We calculate the change in volume per atom of 11 point defects in crystals that contain tungsten one by one with PBE+D3(BJ) in GPAW until one reaches −1.772 % within 0.100 %.

Previous calculations already determine the distance to the site's neighbours for every candidate, which the table summarises.

| candidate | crystal structure | defect | mean distance to neighbours (Å) |
|---|---|---|---|
| NbWS4 | P-6m2 | Cr-doped, cell of 24 atoms | 2.344 |
| W3MoSe6S2 | P3m1 | I-doped, cell of 36 atoms | 2.782 |
| NbW2MoSe8 | Pmm2 | Cl-doped, cell of 24 atoms | 2.474 |
| W4Te3Se5 | P3m1 | 6.67% I | 2.796 |
| Ta2WMoS8 | Pmm2 | 12.5% Cl | 2.497 |
| W3MoTe4Se4 | Pmm2 | As-doped, cell of 24 atoms | 2.538 |
| WTeS | P3m1 | P-doped, cell of 36 atoms | 2.435 |
| WSeS | P6_3mc | Br-doped, cell of 24 atoms | 2.633 |
| WMo3Se2S6 | Pmm2 | Br-doped, cell of 24 atoms | 2.607 |
| WMoSe3S | P3m1 | I-doped, cell of 24 atoms | 2.789 |
| W2Mo2Te3Se5 | P3m1 | Nb-doped, cell of 36 atoms | 2.652 |

Among point defects in crystals that contain tungsten, a larger distance to the site's neighbours mostly goes with a larger change in volume per atom, according to earlier results. The search uses this to pick the next candidate. The search starts at I-doped WMoSe3S, whose change in volume per atom is 1.443 %. The value exceeds the target, so we move to Cl-doped NbW2MoSe8, whose distance to the site's neighbours of 2.474 Å is smaller. It gives −1.651 %. A linear estimate from the last two results places the target near a distance to the site's neighbours of 2.462 Å. The nearest remaining candidate is P-doped WTeS (2.435 Å), which yields −1.835 %. The result matches the target within the tolerance, which identifies this crystal as the one sought.